To find at which biaxial strain in the (0001) plane the density of AlInAsP (R3m) comes to 4.007 g/cm³, within 0.009 g/cm³, we ran calculations with PET-OMat-S in UPET. The available settings are limited to 0, +1, +2 and +3 %, and no runs are possible between or beyond them.

We start at 0 %, which gives 4.128 g/cm³.

So far the result is too high. It is known that stretching a crystal usually lowers its density, and this points to +1 % as the next setting. That run gives 4.068 g/cm³.

The straight line through the last two points crosses the target at about +2.0 %. Running at +2 %, the closest available setting, gives 4.010 g/cm³.

That result is close enough to 4.007 g/cm³, and the search stops.